Finding the biaxial strain in the (001) plane that gives NiSi (Pnma) a set volume per atom

The task: find the biaxial strain in the (001) plane that gives NiSi (Pnma) a volume per atom of 11.37 Å³, within 0.02 Å³. We calculate with LDA in SIESTA 5.4.2. The runs exist for -1.2, 0, +1.2 and +2.4 %, and for no other settings.

The search starts at +1.2 %, with a result of 11.62 Å³.
Physics points the way here: stretching a crystal usually gives it more volume. With the value too high, we pick -1.2 %. The result is 11.37 Å³.
That is close enough to 11.37 Å³, and we stop here after two runs.